Among 8 crystals that contain tin, one is sought whose density of states near the Fermi level lies within 0.020 states/eV per atom of 0.509 states/eV per atom. Candidates are calculated one after the other, using HISS in the unnamed code. Before these calculations, each structure had been relaxed with r2SCAN.

The mean atomic mass of each candidate is already known and listed below.

| candidate | mean atomic mass (u) |
|---|---|
| Ag3Sn (Pmmn) | 111 |
| Ti3Sn (P6_3/mmc) | 66 |
| Ni3Sn2Sb (P6/mmm) | 89 |
| Ni3AuSn2 (P6/mmm) | 102 |
| In2Ni3Sn (P6/mmm) | 87 |
| La3SnO (Pm-3m) | 110 |
| AuSn (NiAs type) | 158 |
| Zr6AlSnC2 (Fm-3m) | 72 |

The choice is guided by earlier results for crystals that contain tin. In these, a higher mean atomic mass mostly comes with a lower density of states near the Fermi level. The first run is for Ni3AuSn2. Its density of states near the Fermi level is 0.393 states/eV per atom. Too low. In2Ni3Sn is chosen next for its lower mean atomic mass of 87 u. The result is 0.352 states/eV per atom. In2Ni3Sn did not behave as the rule of thumb expects. Its result went further from the target. So the mean atomic mass alone does not decide. Because the last value is too low, the next candidate should have a lower mean atomic mass. Ti3Sn, at 66 u, is chosen and yields 0.773 states/eV per atom. A straight line through the last two results puts the target at a mean atomic mass of about 79 u. Of the candidates left, Zr6AlSnC2 comes nearest, with 72 u. It gives 0.495 states/eV per atom. This crystal is the one sought. The search ends.